# Locating a crystal with a set density among crystals of space group Pm that contain sulfur

Task: find which of 12 crystals of space group Pm that contain sulfur has a density of 4.10 g/cm³, within 0.10 g/cm³. The density is calculated for one candidate at a time with PET-OMat-S in UPET 0.3.1.

The mean atomic mass is already known for all candidates and is listed as follows.

```
candidate     mean atomic mass (u)
GaIn2Te2S2                      88
BaZn4Pb7S12                     93
Cd2Pb2Se3S                     114
Hg2Pb2Se3S                     136
Cd3Ni3S4                        64
AlGaInTe2S2                     76
CdZnS2                          60
Mn3ZnSe3S                       62
Zn2Pb2Se3S                     102
TaVS5                           56
MgMnCu4Si2S8                    40
Al4Te2SeS                       59
```

In earlier results for crystals of space group Pm that contain sulfur, mean atomic masses and densities mostly moved in the same direction: a higher mean atomic mass, a higher density. This trend guides the selection here.

Run 1: GaIn2Te2S2, 4.85 g/cm³.

The result is too high. AlGaInTe2S2, with a lower mean atomic mass (76 u), follows and gives 4.46 g/cm³.

Linear estimate from the last two points: mean atomic mass about 65 u. The closest remaining candidate is Cd3Ni3S4, at 64 u, which yields 5.24 g/cm³.

Contrary to the guiding rule, Cd3Ni3S4 is further from the target. Other factors besides mean atomic mass are involved, and the search goes on. Since the result is above target, MgMnCu4Si2S8 is chosen for its lower mean atomic mass of 40 u. It gives 3.57 g/cm³.

The last two results, joined by a straight line, point to a mean atomic mass of roughly 48 u. Next: TaVS5 (56 u), result 4.14 g/cm³.

The value agrees with 4.10 g/cm³ within tolerance, which identifies this crystal as the one being searched for.